Target: a density of 6.47 g/cm³, within 0.10 g/cm³. The candidates are 9 crystals of space group P3m1. We run rev-vdW-DF2 calculations in VASP 6.6.1, one crystal after another.

For all candidates, the mean atomic mass is known in advance:

```
candidate    mean atomic mass (u)
Si6GeC5                     25.10
Zr2Se3S                     75.24
NbPt3Se7S                  105.25
CuAg2Ru                     95.09
Zn2GeTe3                    97.70
Ta3WTe2Se6                 121.31
Ge2Sn2Pb3C3                104.03
ZrHfNbSe6                   92.94
NbSnSe3S                    80.10
```

The choice is guided by earlier results for crystals of space group P3m1. They show that a higher mean atomic mass mostly comes with a higher density.

1. The first candidate is NbSnSe3S. Its density comes out as 5.87 g/cm³.
2. Too low. We move to a higher mean atomic mass and try ZrHfNbSe6 (92.94 u). The result is 6.49 g/cm³.

This crystal matches the target within the tolerance. The search is done.